A mean nearest-neighbour distance of 2.9047 Å, within 0.0008 Å, is targeted for BiSb3Te3Se3 (single layer) by varying the biaxial strain in its plane. All runs were made in GPAW with PBEsol. Runs can only be performed at the following settings: -1.2, 0, +1.2 and +2.4 %.

At 0 %, a value of 2.8965 Å is obtained. The value so far is too low. Since stretching a crystal usually moves its atoms apart, the next run uses +1.2 %, which gives 2.9022 Å. Moving in the same direction, a run at +2.4 % was made, since the last step did not go far enough. It yields 2.9046 Å. This falls within the tolerance, so the search is complete after three runs.

The table below lists every run mentioned above, in the sequence in which the runs were made.

| strain (%) | mean nearest-neighbour distance (Å) |
|---|---|
| 0 | 2.8965 |
| 1.2 | 2.9022 |
| 2.4 | 2.9046 |